# Search among crystals that contain gallium for a target band gap

Starting from 11 crystals that contain gallium, candidates were calculated one by one with PBEsol+D3(BJ) in SIESTA to find one with a band gap of 1.97 eV, within 0.05 eV. For each candidate, the mean nearest-neighbour distance from earlier calculations is given here.

```
candidate          mean nearest-neighbour distance (Å)
GaS (R3m)                                       2.3340
AlGa3Sb4 (Cm)                                   2.6354
Ga4SbAsP2 (Cm)                                  2.3942
GaInS3 (R-3)                                    2.4354
GaN (wurtzite)                                  1.9425
GaIn4Sb2As3 (Cm)                                2.5955
GaSe (P6_3/mmc)                                 2.4491
GaIn3P4 (P-43m)                                 2.4368
Ga2O3 (Cmcm)                                    1.9750
Al3Ga2P5 (I-4m2)                                2.3567
GaP (zinc blende)                               2.3486
```

The choice of the next candidate was guided by earlier results for crystals that contain gallium: in these, a larger mean nearest-neighbour distance was mostly found together with a smaller band gap.

The search began with GaIn3P4, whose band gap came out as 0.98 eV. This was too low, so a crystal with a smaller mean nearest-neighbour distance came next: Ga2O3, with a mean nearest-neighbour distance of 1.9750 Å. It gave 1.31 eV. The value fell short of the target, so the search moved to a smaller mean nearest-neighbour distance, taking GaN (1.9425 Å). It gave 1.99 eV. This was the crystal that had been looked for, and the search ended after three runs.